We want the share of Rb replaced by Cs at which RbI (rock salt) has a Debye temperature of 107.07 K, give or take 1.00 K. The runs below use PET-OMAD-S in UPET. The choice is limited to 0, 25, 50, 75 and 100 %, so any answer has to be one of those.

At 25 % the result is 98.74 K. This falls short of the target. To find out which way to move, the next run is at 75 %, and it comes out at 90.28 K. That step went the wrong way, so the next run is on the other side, at 0 %. It gives 106.64 K. That is within the tolerance, so the search stops here.